## Finding the share of B replaced by Ga that gives CsBSe3 (P2_1/c) a chosen lattice parameter c

We want the lattice parameter c of CsBSe3 (P2_1/c) to come to 6.43 Å, within 0.03 Å, and ask which share of B replaced by Ga achieves this. The answer comes from SevenNet-0 calculations in SevenNet. We can carry out runs at 0, 25, 50, 75 and 100 % and at no other settings.

Our first calculation is made at 50 %. It gives 6.60 Å. This is too high, and a single run does not tell us which way to go. A second run at 75 % gives 6.78 Å. By a straight-line estimate from the two latest runs, we need about 26 %. The closest setting is 25 %, which gives 6.42 Å. The search is finished, since this value is close enough to 6.43 Å. It took three runs.